# The ionisation energy of films that contain gallium: a search for a given value

Among 10 films that contain gallium, a crystal with an ionisation energy of 5.5 eV within 0.1 eV is sought. The candidates are calculated one after another with PBEsol in Quantum ESPRESSO. The following table lists the candidates together with their band gap, taken from earlier calculations.

| candidate | crystal structure | film | band gap (eV) |
|---|---|---|---|
| AlGa3InP5(11-20) | R3m | 5.9 Å | 0.41 |
| GaInSbN(11-20) | P3m1 | 3.9 Å | 1.37 |
| GaBSO2(010) | Ima2 | 18.0 Å | 1.19 |
| GaInAsN(11-20) | P3m1 | 7.2 Å | 0.29 |
| Al2GaIn2P5(010) | Cm | 6.0 Å | 0.53 |
| AlGaInN3(11-20) | P3m1 | 8.1 Å | 0.96 |
| LiGaO2(100) | Pna2_1 | 5.4 Å | 3.40 |
| Al3Ga2AsP4(11-20) | R3m | 3.9 Å | 1.94 |
| NbGaO4(010) | Cmmm | 6.7 Å | 2.90 |
| GaInO3(11-20) | R3c | 5.3 Å | 1.41 |

Among films that contain gallium, a larger band gap has been found in earlier results to go mostly with a higher ionisation energy, and the selection was guided accordingly.

A value of 6.8 eV is found for the first candidate, GaInO3(11-20). To lower the result, a crystal with a smaller band gap is selected: GaInAsN(11-20) (0.29 eV). Its calculation yields 4.7 eV. A straight line through the last two results places the target at a band gap of about 0.72 eV. Of the remaining candidates, Al2GaIn2P5(010) comes nearest (0.53 eV) and gives 5.5 eV. The target of 5.5 eV is reached within the tolerance, and the search was completed after three runs with this crystal.